We seek, among 14 crystals of the WC type, a crystal with a mean nearest-neighbour distance of 2.7388 Å. A deviation of 0.0200 Å is accepted. Each candidate is calculated separately with vdW-DF-C09, using SIESTA 5.4.2.

The table gives the mean atomic mass of each candidate. These values are known in advance.

| candidate | mean atomic mass (u) |
|---|---|
| NiPt | 127 |
| RhW | 143 |
| TiTa | 114 |
| WP | 107 |
| WC | 98 |
| NbC | 52 |
| TaC | 96 |
| MoC | 54 |
| MnCo | 57 |
| TaP | 106 |
| MoP | 63 |
| MnRu | 78 |
| NbP | 62 |
| RuW | 142 |

Earlier results suggest a rule that holds for crystals of the WC type. Where the mean atomic mass is higher, the mean nearest-neighbour distance is mostly larger as well. We follow this rule in choosing candidates.

1. We begin with NiPt. The result is 2.6137 Å.
2. Too low. We move to a higher mean atomic mass and select RhW, with 143 u. There the value is 2.7266 Å.

With this result the target is met. The search ends here.